**Choice of a crystal among crystals of three elements by bulk modulus**

Of 9 crystals of three elements, one is sought whose bulk modulus comes to 38.90 GPa, within 6.00 GPa. Each candidate is calculated in turn with PBEsol in Quantum ESPRESSO.

The following table lists the mean nearest-neighbour distance for every candidate, taken from earlier calculations.

| candidate | structure | mean nearest-neighbour distance (Å) |
|---|---|---|
| Sc2SbAs | P4/mmm | 2.810 |
| BaHF | half-Heusler | 2.680 |
| Mn2SeO | P-4m2 | 2.081 |
| TiNbC2 | P4/mmm | 2.187 |
| ScAlIn2 | P4/mmm | 3.055 |
| Li3AgBr4 | Pm-3m | 2.769 |
| SrClF | P4/nmm | 2.666 |
| Sc2InN3 | I4/mmm | 2.213 |
| AlCuRu | half-Heusler | 2.427 |

Earlier results for crystals of three elements show that those with a larger mean nearest-neighbour distance mostly have a lower bulk modulus. This guides the choice among the candidates.

For the first candidate, SrClF, the bulk modulus comes out as 54.43 GPa.

The result is too high. A crystal with a larger mean nearest-neighbour distance follows, Li3AgBr4 at 2.769 Å, and gives 35.31 GPa.

This crystal meets the target of 38.90 GPa within the tolerance and is the one that was looked for.